This search goes through 9 crystals of space group Imm2 that contain phosphorus looking for a band gap of 0.611 eV (tolerance 0.060 eV). Each candidate is calculated on its own, using PBE+D3(BJ) in GPAW. Before these calculations, all structures had been relaxed with PBE.

Here is the mean atomic mass for every candidate, known before the search:

| candidate | mean atomic mass (u) |
|---|---|
| GaIn2As2P | 80.0 |
| Ga3As2P | 65.0 |
| Ga3BiSbP | 95.1 |
| Ga3Bi2P | 109.7 |
| Al3As2P | 43.6 |
| Al2Ga3As3P2 | 55.0 |
| Ga3In2P5 | 59.4 |
| Ga3Sb2P | 80.6 |
| AlGaInP3 | 50.7 |

Earlier work on crystals of space group Imm2 that contain phosphorus suggests a rule of thumb: where the mean atomic mass is higher, the band gap is mostly smaller. We follow it here.

First candidate: Al3As2P, with a band gap of 1.465 eV. The last result is above the target, so the search moves to a higher mean atomic mass. Ga3As2P, with 65.0 u, gives 0.643 eV. This one fits 0.611 eV within the tolerance, so the search ends here after two runs.